Among 10 crystals of space group Ibam, which one has a shear modulus of 67.6 GPa, within 3.0 GPa? I find out with PET-OMat-S calculations in UPET, one crystal at a time.

The table below lists the mean nearest-neighbour distance of each candidate, taken from earlier calculations.

| candidate | mean nearest-neighbour distance (Å) |
|---|---|
| Ta8Ni3Pt | 2.564 |
| Lu2Fe3Si5 | 2.409 |
| Ca2ZnBi2 | 2.970 |
| Lu2Ru3Si5 | 2.500 |
| Sr2Au3PdGe4 | 2.765 |
| Sr2ZnP2 | 2.736 |
| K2NaAlAs2 | 2.894 |
| Sr2CdP2 | 2.847 |
| Sr2HgP2 | 2.870 |
| K2NaAlP2 | 2.801 |

For crystals of space group Ibam, a larger mean nearest-neighbour distance has mostly gone with a lower shear modulus in earlier results, and this guides my choice.

My first calculation is for Sr2CdP2, which gives 21.5 GPa. This is too low, so I take a crystal with a smaller mean nearest-neighbour distance next: Lu2Ru3Si5, whose mean nearest-neighbour distance is 2.500 Å. It gives 81.1 GPa. By a straight line through the two latest results, the target should lie at a mean nearest-neighbour distance near 2.579 Å. The remaining crystal closest to this is Ta8Ni3Pt (2.564 Å). Its result is 79.5 GPa. Since the value is too high, I move to Sr2ZnP2, whose mean nearest-neighbour distance is larger at 2.736 Å. The result is 25.5 GPa. After four runs, I have not found the crystal I am looking for. The results so far and the rule that guided the search put its mean nearest-neighbour distance between 2.564 Å and 2.736 Å, but none of the candidates I have not yet tried falls in that range. The closest result was for Ta8Ni3Pt, at 79.5 GPa.